# Finding a crystal with a chosen density among crystals that contain bromine

The question is which of 11 crystals that contain bromine has a density of 4.592 g/cm³, to within 0.100 g/cm³. To answer it, we calculate the density candidate by candidate, using SevenNet-0 in SevenNet 0.13.0.

Before we start, the table shows the known mean atomic mass of every candidate.

| candidate | structure | mean atomic mass (u) |
|---|---|---|
| Tl2PBr | P4/mmm | 130 |
| Cs3ZnBr5 | I4/mcm | 96 |
| TlPbBr3 | Pnma | 130 |
| CsRb3Br2Cl2 | I4/mmm | 78 |
| Ca2AuBrO2 | R-3m | 65 |
| La2C2BrN4Cl | Pm | 47 |
| Ag3IBr2 | P-3m1 | 102 |
| NaBr | rock salt | 51 |
| Mg2PBr | R3m | 40 |
| Cs2InAgBr6 | Fm-3m | 97 |
| Ca6As2Br3Cl3 | P4mm | 53 |

We can use a trend seen in earlier results for crystals that contain bromine. Those with a higher mean atomic mass mostly have a higher density, which tells us where to look. First we calculate Mg2PBr and get a density of 2.413 g/cm³. To bring the value up, we go to a crystal with a higher mean atomic mass: CsRb3Br2Cl2, at 78 u. This gives 3.061 g/cm³. The value is below the target. We move to a higher mean atomic mass and pick Ag3IBr2, with 102 u, which gives 6.390 g/cm³. With a straight line through the last two results, the target should be at a mean atomic mass of about 89 u. Nearest to that among the rest is Cs3ZnBr5, at 96 u, which gives 3.810 g/cm³. Following a straight line through the two latest results, we want a mean atomic mass near 98 u. Cs2InAgBr6, with 97 u, is the closest one left. It gives 4.537 g/cm³. We have found our crystal, so the search is finished.